Calculations with LDA in GPAW are used to identify which of 14 crystals of three elements reaches a minimum direct gap of 4.1 eV, within 0.1 eV, by taking the candidates one at a time.

The table below lists, for each candidate, the formation energy obtained in earlier calculations.

\begin{tabular}{lrr}
\hline
candidate & structure & formation energy (eV/atom) \\
\hline
PtSnO4 & P2/m & -1.44 \\
MgCdSe2 & R-3m & -0.85 \\
ZrSiO4 & Pmmn & -3.02 \\
Li2NiH4 & I4/mmm & -0.36 \\
K4BrCl3 & Pmmm & -2.07 \\
GaBAs2 & P-4m2 & 0.02 \\
Zr3HfO8 & C222 & -3.82 \\
ScTaO4 & P-4m2 & -3.48 \\
GaAgTe2 & I-42d & -0.22 \\
CuPN2 & I-42d & -0.45 \\
ZrRhAs & half-Heusler & -1.06 \\
NaSnN & P6\_3mc & -0.29 \\
Ga3InP4 & I-42m & -0.34 \\
CaLiP & P-62m & -1.12 \\
\hline
\end{tabular}

The choice of candidates is guided by what earlier results show for crystals of three elements, namely that those with a higher formation energy mostly have a smaller minimum direct gap. Our first calculation is for CaLiP, and it returns a minimum direct gap of 1.2 eV. Since the value lies below the target, we turn to a crystal with a lower formation energy, namely Zr3HfO8 with -3.82 eV/atom, and obtain 4.1 eV. This is within the tolerance around the target of 4.1 eV, so the crystal sought has been found.